Finding the strain along [001] under uniaxial stress that gives Hf4CoP (P4/mcc) a target density

We look for the strain along [001] under uniaxial stress at which Hf4CoP (P4/mcc) has a density of 12.235 g/cm³, within 0.004 g/cm³, and run CHGNet 0.3.0 calculations in the chgnet package to find it. The data set contains runs at -2.25, -1.5, -0.75 and 0 % only.

Starting at −1.5 %, the calculation gives 12.293 g/cm³.

Because the value is too high and stretching a crystal usually lowers its density, the search chooses 0 % next. That run returns 12.236 g/cm³.

The result is close enough to the target, and no further run is needed.